## Which strain along [0001] under uniaxial stress gives SiC (R3m) the right density

We want to find the strain along [0001] under uniaxial stress at which SiC (R3m) has a density of 3.17 g/cm³, give or take 0.01 g/cm³. To get there, we run PET-MAD-S 1.6+D3(BJ) in UPET. We can only run it at 0, +1.5, +3 and +4.5 %, so those are the settings to pick from.

At 0 %, the result is 3.25 g/cm³. So far the result is too high. The physics helps here: stretching a crystal usually lowers its density. Following that, we pick +1.5 %, which comes out at 3.21 g/cm³. The linear estimate from the last two runs puts the target at about +3.0 %. At +3 %, the nearest option, we get 3.17 g/cm³. This result meets the target within the tolerance, and with three runs made, we're finished.